Calculations with PBE in VASP are used to find at which biaxial strain in the (010) plane the volume per atom of AlAgPt2Mo12 (P2/m) comes to 15.27 Å³, within 0.03 Å³. Only the settings -3, -2, -1 and 0 % can be used.

At 0 %, the first run gives 15.72 Å³. The last result is too high, and stretching a crystal usually gives it more volume. The next setting is -1 %. It yields 15.50 Å³. A straight line through the last two runs reaches the target at about -2.0 %. The nearest available setting is -2 %. It gives 15.29 Å³. The result meets the target of 15.27 Å³ within the tolerance. The search ends after three runs.

All runs described above are listed here in order.

```json
[
  {"strain (%)": 0, "volume per atom (Å³)": 15.72},
  {"strain (%)": -1, "volume per atom (Å³)": 15.50},
  {"strain (%)": -2, "volume per atom (Å³)": 15.29}
]
```